The exercise asked which of 11 films that contain aluminium had an electron affinity of 4.403 eV, within 0.060 eV. The electron affinity was calculated with PBEsol in Quantum ESPRESSO 7.5, one candidate at a time.

Earlier calculations had given the mean nearest-neighbour distance for every candidate. These values are collected in the following table.

| candidate | crystal structure | film | mean nearest-neighbour distance (Å) |
|---|---|---|---|
| Al3In2B5N10(11-20) | – | 7 Å, In at the surface | 1.6154 |
| Al3In2As3P2(11-20) | R3m | 8.1 Å | 2.4183 |
| Al2PN(11-20) | P3m1 | 8.6 Å | 1.9786 |
| AlAs(11-20) | wurtzite | 10.0 Å | 2.4344 |
| AlBN2(010) | Cm | 5.4 Å | 1.5609 |
| NbAlO4(100) | C2/m | 5.8 Å | 1.8421 |
| AlBPN(11-20) | P3m1 | 4.7 Å | 1.6823 |
| Al3Sb2As(010) | Imm2 | 19.1 Å | 2.5305 |
| YAlO3(11-20) | P3m1 | 6.6 Å | 1.8750 |
| Al3GaIn2As3P3(010) | Cm | 12.1 Å | 2.4013 |
| Al2AsP(11-20) | R3m | 5.9 Å | 2.3684 |

Earlier data on films that contain aluminium showed a larger mean nearest-neighbour distance mostly paired with a larger electron affinity. The next candidate was chosen with this in mind. The first candidate was Al3In2As3P2(11-20), whose electron affinity came out as 4.169 eV. The value lay below the target, so the search moved to a larger mean nearest-neighbour distance. For Al3Sb2As(010), with 2.5305 Å, the calculation gave 4.387 eV. This crystal met the target within the tolerance, and the search ended after two runs.